Using VASP with LAK, we search for the biaxial strain in the (001) plane at which the mean nearest-neighbour distance of Zr2NbO6 (Immm) comes to 2.1714 Å within 0.0020 Å. The calculations are limited to a fixed set of settings, namely -2.4, -1.6, -0.8 and 0 %.

At 0 %, the starting point, the result is 2.2097 Å.

It is well established that stretching a crystal usually moves its atoms apart. With the current value too high, the sensible next choice is -1.6 %, and it yields 2.1844 Å.

From a linear estimate based on the last two runs, the target lies at about -2.42 %. Running at -2.4 %, the nearest available setting, yields 2.1702 Å.

That is within the tolerance, so the search stops here.

The following table brings together each of the runs described above, kept in their original order.

| strain (%) | mean nearest-neighbour distance (Å) |
|---|---|
| 0 | 2.2097 |
| -1.6 | 2.1844 |
| -2.4 | 2.1702 |